Finding a target bulk modulus among crystals of space group Pmmm

We are looking for a crystal among 12 crystals of space group Pmmm whose bulk modulus is 265.44 GPa, give or take 9.00 GPa. Each candidate is calculated separately with PBEsol in the unnamed code. From earlier calculations we already know the volume per atom of every candidate. The values are collected here:

| candidate | volume per atom (Å³) |
|---|---|
| TiPtSi2 | 13.95 |
| Ti4CN3 | 9.43 |
| Al5Cu | 15.20 |
| Hf3VN4 | 10.83 |
| RhIrWMo | 14.49 |
| ZnAgPt2 | 14.91 |
| MnGaNiRh | 12.68 |
| Ti2GeSnO8 | 10.60 |
| Fe2CoNi5 | 10.60 |
| Ti3MoN4 | 9.42 |
| Ca3GeSe4 | 24.53 |
| Nb3AgPtW3 | 16.34 |

Within crystals of space group Pmmm, earlier results link the two properties. Crystals with a larger volume per atom mostly have a lower bulk modulus, and we pick the next candidate with this in mind. Our first candidate, Ca3GeSe4, gives a bulk modulus of 54.50 GPa. To bring the result up, we choose TiPtSi2, whose volume per atom of 13.95 Å³ is smaller. Its result is 176.95 GPa. The value is below the target, so we go to a smaller volume per atom. Ti4CN3, with 9.43 Å³, gives 293.06 GPa. To bring the result down, we choose Hf3VN4, whose volume per atom of 10.83 Å³ is larger. Its result is 267.32 GPa. With this result, the crystal we were after has been found.